# Pressure needed for a chosen effective hole mass in RbInS2 (I-42d)

Target: an effective hole mass of 0.575 mₑ for RbInS2 (I-42d), within 0.009 mₑ. I vary the pressure and calculate with PBEsol, using VASP. I have no settings other than 0, 1.5, 3 and 4.5 GPa to work with.

I start at 0 GPa. It gives 0.760 mₑ. I started at one end of the available settings and the value was too high. Every remaining setting lies on one side. With 1.5 GPa the value is 0.665 mₑ. From a straight line through the last two runs: about 2.9 GPa. Next run at 3 GPa, the closest I can use. Result: 0.607 mₑ. Drawing a straight line through the last two results, I expect the target at about 3.8 GPa. At 4.5 GPa, the nearest setting, the result is 0.576 mₑ. That meets the target of 0.575 mₑ, and I end the search.